Searching crystals that contain tin for a desired minimum direct gap

Among 9 crystals that contain tin, we look for one with a minimum direct gap of 1.67 eV, within 0.06 eV, calculating the minimum direct gap with PBEsol in VASP for one candidate at a time. For reference, the table below lists the mean nearest-neighbour distance of each candidate, taken from earlier calculations.

```
candidate,structure,mean nearest-neighbour distance (Å)
ZrSn2Pb3O9,Cmmm,2.1709
Zr3Sn3N8,R3,2.0510
Ti2GeSnO8,Cmm2,1.9317
SiGeSnN4,I2_12_12_1,1.8037
SiSn3O8,P2,1.9011
Y2MgSnO6,P4/mmm,2.0697
SnSiO4,F-43m,1.6640
PtSnS,P2_13,2.4941
NaSnP,P6_3mc,2.7111
```

For crystals that contain tin, earlier results indicate that the minimum direct gap is mostly smaller where the mean nearest-neighbour distance is larger. We rely on this when choosing candidates. We begin with Zr3Sn3N8, whose minimum direct gap comes out at 1.19 eV. To bring the result up, we pick a crystal with a smaller mean nearest-neighbour distance, namely SiGeSnN4 (1.8037 Å), and obtain 1.71 eV. The result falls within the tolerance, so this is the crystal the search was after.